The question was which of 10 crystals of space group Imma would reach a formation energy of -1.7119 eV/atom, to within 0.0600 eV/atom. To answer it, the formation energy was calculated for one candidate after another with PBEsol, using SIESTA. The mean atomic mass of each candidate was already known and is listed in the following table.

| candidate | mean atomic mass (u) |
|---|---|
| LiMg2O4 | 17.08 |
| InGaZnO4 | 44.85 |
| LaAg2 | 118.22 |
| LiCo2O4 | 26.97 |
| NbInTe4 | 119.69 |
| TiTaAl4 | 56.12 |
| LiNiO2 | 24.41 |
| YAlO3 | 32.78 |
| TiVC2 | 30.71 |
| YZnSn | 91.00 |

The choice was guided by earlier results for crystals of space group Imma, in which a higher mean atomic mass was mostly found together with a higher formation energy.

1. The first candidate was NbInTe4, with a calculated formation energy of -0.2281 eV/atom.
2. This was too high, so a crystal with a lower mean atomic mass was chosen next: TiTaAl4, whose mean atomic mass was 56.12 u. It gave -0.3286 eV/atom.
3. Because the result was too high, the search turned to a lower mean atomic mass. LiMg2O4, with a mean atomic mass of 17.08 u, gave -1.7248 eV/atom.

This identified the crystal that had been sought, so no more candidates were checked.